**Targeting a specified strain normal to the plane in BaTi2PbO6 (Pmm2) through control of biaxial strain in the (010) plane**

The aim is to find the biaxial strain in the (010) plane at which the strain normal to the plane of BaTi2PbO6 (Pmm2) reaches 0.87 %, within 0.10 %. This is determined by a series of PBEsol calculations in GPAW. Calculations are available only at the following settings: -1.6, -0.8, +0.8 and +1.6 %.

The search begins at -0.8 %, where the result is 0.55 %. The result up to this point is too low. Given that a crystal that is stretched in a plane usually gets thinner across it, the setting -1.6 % is examined next. It gives 1.11 %. The adjacent settings -1.6 % and -0.8 % enclose the target of 0.87 % between their results, and no further setting lies between them. Neither result is within the tolerance. The closest result is that of -1.6 %, 1.11 %, and a straight line between the two reaches the target near -1.26 %.